# Finding a crystal with a target effective electron mass among crystals that contain carbon

Using SIESTA 5.4.2 at the WC level, I search 8 crystals that contain carbon for an effective electron mass of 0.69 mₑ, with a tolerance of 0.02 mₑ, calculating one candidate at a time. The geometries come from an earlier relaxation with PBE, not from the method used for the properties.

The table gives the band gap of every candidate, as obtained in earlier calculations.

| candidate | structure | band gap (eV) |
|---|---|---|
| Na2CO3 | P6_3/mmc | 3.2 |
| Si4PbC5 | R3m | 0.3 |
| Si4GeC5 | R3m | 1.8 |
| ZnCdC2O6 | R-3 | 3.0 |
| TiSi4C5 | R3m | 0.9 |
| CaCdC2O6 | R-3 | 3.3 |
| MgCdC2O6 | R-3 | 3.4 |
| Si2SnC3 | Cm | 0.8 |

In earlier results for crystals that contain carbon, candidates with a larger band gap mostly showed a larger effective electron mass. I choose the next candidate accordingly. Si2SnC3 is calculated first and gives 0.30 mₑ. Too low. A crystal with a larger band gap comes next, namely ZnCdC2O6 at 3.0 eV, which gives 0.68 mₑ. This crystal matches the target of 0.69 mₑ within the tolerance, so it is the one I was looking for. The search took two runs.